The density of In2SeS (P-6m2) is to be brought to 5.25 g/cm³, within 0.01 g/cm³, by choosing the pressure. Each run is a PBE+D3(BJ) calculation in Quantum ESPRESSO. Restrict the search to 0, 0.5, 1 and 1.5 GPa, since these are the only settings at which runs can be carried out.

The first run, at 0 GPa, gives 5.08 g/cm³. So far the result is too low, and pressure raises the density. This points to 0.5 GPa, where we obtain 5.17 g/cm³. A linear estimate from the last two runs puts the target near 0.94 GPa. We take the closest setting, 1 GPa, and obtain 5.25 g/cm³. This is within the tolerance of the target, so the search ends here.

The following table sets out each run in turn, in the order in which the calculations were made.

| pressure (GPa) | density (g/cm³) |
|---|---|
| 0 | 5.08 |
| 0.5 | 5.17 |
| 1 | 5.25 |